# Finding the strain along [010] under uniaxial stress that gives TiAl2 (Cmmm) a chosen uniaxial stress

At which strain along [010] under uniaxial stress does the uniaxial stress of TiAl2 (Cmmm) come to 2.09 GPa, within 0.20 GPa? We determine this with EAM in LAMMPS 22 Jul 2025. Only the settings -2, -1, +1 and +2 % are open to calculation.

A first calculation at -1 % gives -1.12 GPa.

The current result is too low. It is known that more stretching needs more tensile stress. The search accordingly steps to +2 %, where the value becomes 2.18 GPa.

The value falls within the tolerance, and the search concludes here.

An interpolation between the runs places exactly 2.09 GPa at about +1.92 %.